This memo covers a search through 10 crystals of space group R-3m for an elastic constant C11 of 82 GPa, with a tolerance of 1 GPa. I run rVV10 calculations in the unnamed code on one candidate at a time. From earlier calculations I already have the volume per atom of every candidate. They are listed here.

| candidate | volume per atom (Å³) |
|---|---|
| PbAs2Te2Se2 | 28.54 |
| PbSb2Te2S2 | 30.00 |
| Sc2PbTe4 | 32.22 |
| Zr3TiTe8 | 31.52 |
| ZnCdC2N4 | 12.30 |
| ZnCl2 | 21.62 |
| PbAs2Te2S2 | 26.99 |
| Ga2TeSe2 | 24.82 |
| Sb2Te2Se | 32.24 |
| GeI2 | 36.76 |

Earlier results for crystals of space group R-3m show that those with a larger volume per atom mostly have a lower elastic constant C11. This relation guides the choice among the candidates.

Starting with Zr3TiTe8, I obtain an elastic constant C11 of 66 GPa. The value lies below the target, which points to a smaller volume per atom. The next candidate is PbAs2Te2S2, with 26.99 Å³, and it yields 92 GPa. The straight line through the last two results meets the target near a volume per atom of 28.73 Å³, so I ran PbAs2Te2Se2, whose volume per atom of 28.54 Å³ is the closest left. It gives 87 GPa. A linear estimate from the last two results points to a volume per atom near 30.09 Å³. The closest remaining crystal is PbSb2Te2S2, at 30.00 Å³, which gives 82 GPa. This crystal meets the criterion, so I stopped after four runs.